**Which of the crystals of three elements has the wanted effective hole mass**

The task: among 12 crystals of three elements, find one with an effective hole mass of 1.085 mₑ, give or take 0.030 mₑ. Each candidate is calculated separately with r2SCAN+rVV10, using VASP. A relaxation with rev-vdW-DF2 provided the crystal structures for these calculations. Earlier calculations give the band gap for each candidate, as listed here.

| candidate | band gap (eV) |
|---|---|
| WMo3S8 (Pmm2) | 0.964 |
| WMoO4 (P-6m2) | 0.542 |
| GeSn3Se8 (P2/m) | 0.329 |
| GeSnS2 (Pmn2_1) | 0.964 |
| MgSnO2 (P4mm) | 1.866 |
| CrPS4 (C2/m) | 1.131 |
| Ba2Bi2Se5 (P-3m1) | 0.710 |
| WMo3Se8 (Imm2) | 0.967 |
| WMoSe4 (Pmma) | 0.976 |
| WMo3O8 (P-6m2) | 0.581 |
| InB2N3 (P6_3/mcm) | 2.647 |
| B2SeC (R3m) | 0.780 |

This trend holds for crystals of three elements in earlier results: a larger band gap mostly comes with a larger effective hole mass. It helps us decide which candidate to try.

We start with GeSnS2, which gives 0.321 mₑ. Since the result is too low, MgSnO2 comes next. Its band gap of 1.866 eV is larger. The calculation gives 1.677 mₑ. Too high a result points to a smaller band gap, and WMo3Se8, at 0.967 eV, is calculated next, yielding 0.917 mₑ. A linear estimate from the last two results suggests a band gap of roughly 1.166 eV. We take CrPS4, whose band gap of 1.131 eV is nearest, and get 1.091 mₑ. That matches the target of 1.085 mₑ, so the search ends with this crystal.